At which pressure does the mean nearest-neighbour distance of TaNb3AsP3 (Cm) reach 2.523 Å, within 0.003 Å? Runs with r2SCAN in VASP answer this. The available settings are 0, 5, 10, 15 and 20 GPa. No other setting can be run.

At 0 GPa, the first calculation gives 2.544 Å. It is known that pressure usually brings the atoms closer together. Because the current value is too high, the next run used 10 GPa and obtained 2.506 Å. By a straight line through the last two runs, the target lies at about 5.5 GPa. Taking the nearest setting, 5 GPa, the result is 2.524 Å. That result is within the tolerance, and the search stops after three runs.